A search among sheets that contain tellurium for a chosen work function

Using PBE+D3(BJ) in Quantum ESPRESSO, I calculated the work function for one candidate at a time, to find which of 10 sheets that contain tellurium reaches 4.743 eV within 0.020 eV.

For each candidate, the mean nearest-neighbour distance has been calculated previously and is given in the following table.

| candidate | form | mean nearest-neighbour distance (Å) |
|---|---|---|
| SiTe2 | 3 layers | 2.7121 |
| Ge2P2Te | single layer | 2.4274 |
| InSbTe3 | single layer | 2.9741 |
| LaTe3 | 2 layers | 3.1694 |
| SnTe2 | parallel, Te over Te | 2.9540 |
| B2TeS2 | turned 180°, S over S | 2.0457 |
| In2Te3 | 2 layers | 2.9347 |
| CuTe | single layer | 2.5898 |
| As2TeC2 | single layer | 2.0877 |
| In3Te4 | 2 layers | 2.9423 |

Earlier results for sheets that contain tellurium show that those with a larger mean nearest-neighbour distance mostly have a larger work function. I used this to guide the choice of candidates. The first calculation, for SnTe2, gave 4.988 eV. That is too high, so I took a crystal with a smaller mean nearest-neighbour distance next: SiTe2, with a mean nearest-neighbour distance of 2.7121 Å. It gave 4.730 eV. That result identifies the crystal I was looking for, and no further candidates were examined.